The aim was to find the biaxial strain in the (001) plane for which the minimum direct gap of MgGa4CdO8 (F-43m) equals 3.893 eV to within 0.004 eV. To this end, HSE06@PBE calculations were run with GPAW. All structures had been relaxed previously, using PBEsol. Only the settings -2, -1, 0, +1 and +2 % can be used for the runs.

The starting point was 0 %, for which 3.883 eV was found. With the value below the target and only one run available, a second point was required. At -2 %, 3.917 eV was obtained.

The last two results, joined by a straight line, place the target at about -0.6 %. At -1 %, the nearest setting available, 3.901 eV was obtained. The target of 3.893 eV is bracketed by the results for -1 % and 0 %, two neighbouring settings, yet it is not met within the tolerance by either. Of the two, -1 % comes closest, with 3.901 eV. If a straight line is drawn between the results, the target is reached at about -0.6 %.